What biaxial strain in the (100) plane puts the minimum direct gap of GaInS3 (C2/m) at 2.59 eV? Within 0.02 eV is good enough. We try settings one by one with PBE0@PBE in GPAW. We didn't relax the structures in this step. They'd been relaxed with PBE before. Runs are possible at -2, -1, 0, +1 and +2 %. That's the full list.

At 0 %, the result is 2.31 eV. That's our starting point. That's too low. One run doesn't tell us which way to go. So we try +1 % next. It gives 2.22 eV. The straight line through the last two results reaches the target near −3.1 %. So next is −2 %, the closest we have. That gives 2.58 eV. Close enough to 2.59 eV. We can stop.